# Search among crystals that contain fluorine for a target minimum direct gap

The minimum direct gap of 16 crystals that contain fluorine is calculated one by one with PBEsol in FLEUR MaX-R8.1 until one comes to 3.718 eV within 0.300 eV. All crystal structures are those relaxed with LDA before the present runs. Each candidate with its known mean atomic mass:

```
candidate	structure	mean atomic mass (u)
Cs2NaYF6	Fm-3m	49
KHF2	I4/mcm	20
Cs2KYF6	Fm-3m	51
SrF2	fluorite	42
Ba2GaInO4F2	I4/mmm	56
Cs2LiYF6	Fm-3m	48
Cs2RbYF6	Fm-3m	55
NaF	rock salt	21
Ba2ScGaO4F2	I4/mmm	49
Cs2YAgF6	Fm-3m	58
MgZnF4	Cmmm	28
Cd2HgF6	Immm	60
BaCuSeF	P4/nmm	75
KF	rock salt	29
NaF	P6_3/mmc	21
BaCuTeF	P4/nmm	87
```

Among crystals that contain fluorine, a higher mean atomic mass has mostly gone with a smaller minimum direct gap in earlier results. The choice of the next candidate relies on this, within crystals that contain fluorine only.

First candidate: Cs2NaYF6, giving 7.522 eV. The result exceeds the target. Next is BaCuSeF, whose mean atomic mass is higher at 75 u, and it gives 1.296 eV. The last two results, joined by a straight line, point to a mean atomic mass of about 65 u. Of the remaining crystals, Cd2HgF6 (60 u) is nearest, with 1.928 eV. Below target, so a lower mean atomic mass is needed. Cs2RbYF6, at 55 u, gives 6.545 eV. A straight line through the last two results puts the target at a mean atomic mass of about 58 u. Cs2YAgF6 comes nearest among those left (58 u) and gives 3.443 eV. With this result the crystal meets the target of 3.718 eV, after five runs in all.